Search among crystals of space group P-4m2 for a crystal with a specified elastic constant C44

Among 12 crystals of space group P-4m2, the aim was to find one with an elastic constant C44 of 108.9 GPa within 3.0 GPa. The elastic constant C44 was calculated for one candidate at a time with PET-OMat-S in UPET 0.3.1.

Values of the volume per atom from earlier calculations are given for all candidates in the table that follows.

```
candidate   volume per atom (Å³)
MgSnN2                      14.3
GaAlP2                      20.9
GaAlAs2                     23.7
GaAlSb2                     30.1
CrAl2FeGe2                  15.0
Fe2PCl                      15.2
InAuP2                      23.2
Mn3Fe2Pt3                   13.7
Fe2Co3Cu3                   11.4
Si3Sn                       23.8
Li2CrTe2                    26.6
Hf2NiPtGe2                  18.2
```

Among crystals of space group P-4m2, earlier results showed that the elastic constant C44 was mostly lower where the volume per atom was larger, and candidates were chosen accordingly.

For Hf2NiPtGe2, the first crystal calculated, the result was 77.8 GPa. Since the value fell short of the target, the next candidate had a smaller volume per atom. This was Mn3Fe2Pt3 (13.7 Å³), which gave 95.4 GPa. The result was too low, so a crystal with a smaller volume per atom was chosen next: Fe2Co3Cu3, with a volume per atom of 11.4 Å³. It gave 109.6 GPa. With this result, the crystal that was looked for had been found.